A target minimum direct gap sought within crystals with the wurtzite structure

This entry records the search for a crystal, among 10 crystals with the wurtzite structure, with a minimum direct gap of 3.2 eV, within 0.1 eV. The minimum direct gap is calculated with G0W0@PBE in VASP, one candidate at a time. The structural parameters on which these values rest were obtained in an earlier relaxation with LDA. The values of the mean atomic mass, known beforehand for all candidates, are given in the table below.

| candidate | mean atomic mass (u) |
|---|---|
| GaN | 41.9 |
| SiC | 20.0 |
| CdTe | 120.0 |
| AlP | 29.0 |
| ZnTe | 96.5 |
| InP | 72.9 |
| AlAs | 51.0 |
| ZnSe | 72.2 |
| GaSb | 95.7 |
| AlN | 20.5 |

Earlier results for crystals with the wurtzite structure show that those with a higher mean atomic mass mostly have a smaller minimum direct gap. This trend guides the choice of the next candidate.

The first candidate is AlAs, whose minimum direct gap comes out as 2.7 eV.

Too low. The search turns to GaN, whose mean atomic mass of 41.9 u is lower, and finds 3.3 eV.

This crystal therefore meets the target of 3.2 eV within the tolerance and is the one sought.